Using UPET 0.3.1 with PET-OMat-S, candidates among 14 crystals of space group I4/mcm are calculated one by one until one has a shear modulus of 70.23 GPa, within 3.00 GPa.

The table below gives the volume per atom of the candidates as found in earlier calculations.

| candidate | volume per atom (Å³) |
|---|---|
| Al3Mo5 | 15.422 |
| Fe5GeB2 | 10.122 |
| Tl2Pt | 23.529 |
| Ta2Ni | 15.624 |
| Ta5SiB2 | 14.124 |
| La3In4Cl | 28.511 |
| Al2Pt | 16.395 |
| InTlTe2 | 34.901 |
| CoMo2 | 13.986 |
| Th2Cu | 25.700 |
| In2Pt | 21.124 |
| Ta2Ir | 17.651 |
| Ta2Ag | 18.197 |
| NaGaS2 | 20.800 |

For crystals of space group I4/mcm, earlier results link a larger volume per atom with a lower shear modulus in most cases. Candidates are picked with this in mind.

Run 1 is NaGaS2. Result: 13.54 GPa. The result is below target. Next comes CoMo2, whose volume per atom is smaller at 13.986 Å³, and it gives 92.62 GPa. On a linear estimate, the required volume per atom is about 15.915 Å³. The nearest remaining crystal, Ta2Ni with 15.624 Å³, gives 71.03 GPa. This crystal fits the target, and the search ends after three runs.